Given 10 crystals that contain germanium, we look for one whose volume per atom equals 30.35 Å³ within 0.50 Å³, calculating candidates one by one with PBEsol in VASP 6.6.1. Known values of the mean atomic mass for the candidates are as follows.

```
candidate,mean atomic mass (u)
Si3Ge (R-3m),39.22
GeSb2Te4 (P2/m),118.08
Ti2GeC (P6_3/mmc),45.09
FeGe (P2_13),64.24
In2Ge2O7 (C2/m),44.26
Si13Ge3 (Cm),36.44
SrGe2Se3 (P6/mmm),78.30
BeGe2O3 (P-3m1),33.71
SiGe (P-6m2),50.36
GeSn2 (P6_3/mmc),103.35
```

Among crystals that contain germanium, a higher mean atomic mass mostly goes with a larger volume per atom, according to earlier results. The search uses this rule. The first candidate is In2Ge2O7. Its volume per atom comes out as 13.01 Å³. The result falls short of the target. We therefore choose GeSb2Te4, whose mean atomic mass is higher (118.08 u), and obtain 30.46 Å³. The condition is satisfied, and the search is complete after two runs.